The task is to find, among 10 crystals that contain iron, one whose net spin moment per atom is 0.77 μB within 0.03 μB. The net spin moment per atom comes from PBEsol calculations in GPAW, run for one candidate at a time. All geometries come from an earlier relaxation with LDA.

For each candidate, the density of states near the Fermi level from earlier calculations is as follows.

\begin{tabular}{lrr}
\hline
candidate & structure & DOS within 0.2 eV of the Fermi level (states/eV per atom) \\
\hline
AlFeBi2O6 & I4/m & 0.477 \\
La2AlFeO6 & P4/mmm & 0.311 \\
Fe4Si3Pb & R3 & 0.879 \\
FeHO2 & Cmcm & 0.617 \\
TiFeCoRe & P4mm & 1.245 \\
MnFe & CsCl type & 1.067 \\
Fe3NiB2 & Fmm2 & 0.853 \\
FeHSe2 & Pnnm & 0.481 \\
Fe2Pd4SiGe & P4/mmm & 0.978 \\
LiFeS2 & P-3m1 & 0.851 \\
\hline
\end{tabular}

For crystals that contain iron, earlier results link a higher density of states near the Fermi level to a larger net spin moment per atom in most cases. This is used to pick the next candidate.

1. The search begins with Fe4Si3Pb, which gives 0.50 μB.
2. Since the value falls short, a candidate with a higher density of states near the Fermi level comes next. That is MnFe (1.067 states/eV per atom), which gives 1.47 μB.
3. A linear estimate from the last two points places the target near a density of states near the Fermi level of 0.931 states/eV per atom. The nearest candidate left is Fe2Pd4SiGe (0.978 states/eV per atom), which gives 0.73 μB.

After three runs, the search ends without a match. Going by the results so far and the rule that guided the search, the crystal we want should have a density of states near the Fermi level between 0.978 states/eV per atom and 1.067 states/eV per atom, but none of the untried candidates falls in that window. The closest result was that of Fe2Pd4SiGe, at 0.73 μB.